At which pressure does the lattice thermal conductivity at 300 K of BeSe (zinc blende) come to 133.6 W/(m K), within 2.0 W/(m K)? I used PBEsol calculations in VASP to find out. Only the settings 0, 3, 6 and 12 GPa are open to calculation here.

A first calculation at 12 GPa gives 148.2 W/(m K). The first run was at an extreme setting and gave a value that was too high. Only settings on one side of it remain, so I continued with 6 GPa, which gives 132.4 W/(m K). I stopped here: 6 GPa gives 132.4 W/(m K), which meets the target.